Using PBE in Quantum ESPRESSO, we search for the biaxial strain in the (001) plane at which the volume per atom of PbSe (rock salt) equals 29.58 Å³ within 0.09 Å³. In this exercise, calculations are limited to -1.6, -0.8, 0, +0.8 and +1.6 %.

At 0 %, the first calculation gives 29.97 Å³. The current value is too high. We know that stretching a crystal usually gives it more volume. That points to -0.8 % as the next setting, and it gives 29.55 Å³.

We are within the tolerance now, so the search stops here after two runs. For exactly 29.58 Å³, interpolating between the runs gives a setting of about -0.743 %.